Among 15 crystals that contain oxygen, one is wanted with a bulk modulus of 70 GPa, give or take 8 GPa. The bulk modulus comes from PBEsol calculations in the unnamed code, run for one candidate at a time.

Earlier calculations already give the formation energy for every candidate, as listed here.

```
candidate           formation energy (eV/atom)
ZrGeO4 (Pmn2_1)                         -2.534
SrCaMg2O8 (P-1)                         -1.833
Cs2NaCuO2 (C2/m)                        -1.031
WMoO6 (Amm2)                            -2.088
SrCa2O3 (Immm)                          -2.765
HfTiO4 (I4_1md)                         -3.290
Bi4IBr3O4 (Pm)                          -1.118
ScI3O9 (P6_3)                           -1.076
Ba3Zr2PbO9 (P-3m1)                      -2.851
BaWO4 (I4_1/a)                          -2.700
Li2NbSbO6 (R-3)                         -2.162
ZnTe2O5 (Pbcn)                          -1.159
SnSiO4 (Cmmm)                           -2.130
SiCO4 (P2)                              -1.869
Mg3ZnSi2O8 (R-3m)                       -2.628
```

Earlier results for crystals that contain oxygen show that those with a higher formation energy mostly have a lower bulk modulus, which helps guide the choice.

A first calculation for HfTiO4 yields a bulk modulus of 220 GPa. Since the result is above the target, a crystal with a higher formation energy comes next. SrCaMg2O8, at -1.833 eV/atom, gives 108 GPa. Drawing a straight line through the two latest results, the target should lie near a formation energy of -1.339 eV/atom. The closest remaining candidate is ZnTe2O5 (-1.159 eV/atom), which yields 68 GPa. This is the crystal that was being looked for, so the search ends here.